**ZnS (P6_3mc): the pressure at which a target minimum direct gap is reached**

It is to be determined at which pressure a minimum direct gap of 3.51 eV ± 0.01 eV is obtained for ZnS (P6_3mc). r2SCANh calculations are run in VASP for this. Runs can be performed at the following settings only: 0, 1.5, 3 and 4.5 GPa.

The search is started at 4.5 GPa, where 3.68 eV results. Too high a value was returned by the first run, made at an extreme setting. This left settings on a single side, of which 1.5 GPa was taken next. It gave 3.52 eV. With this, the target of 3.51 eV is met within the tolerance, and the search is ended.